We need the biaxial strain in its plane that brings the work function of FeBr2 (single layer) to 5.12 eV, within 0.01 eV. Runs are made with PBEsol in VASP 6.6.1. Results can be obtained only for 0, +1, +2 and +4 %.

Run 1 at +4 % gives 5.26 eV. Run one was made at an extreme setting and came out too high. That leaves settings on one side only. +1 % is next, with a result of 5.16 eV. A linear estimate puts the target near −0.2 %. The run at 0 %, the nearest available, gives 5.12 eV. This is within the tolerance. The search ends after three runs.